## Finding the biaxial strain in the (001) plane that gives Mo4Te7Se (Pm) a target band gap

The question is which biaxial strain in the (001) plane gives Mo4Te7Se (Pm) a band gap of 0.69 eV, within 0.02 eV. Runs at several settings with LDA in CP2K 2026.2 answer it. The structures used here come from an earlier relaxation with rev-vdW-DF2. For reference, the available settings are -1.5, 0, +1.5 and +3 %, and no others.

At 0 %, the first calculation yields 0.64 eV. This is too low. One run does not show which way to go, so a second run is made at -1.5 %. It gives 0.69 eV. The result meets the target within the tolerance, which ends the search after two runs.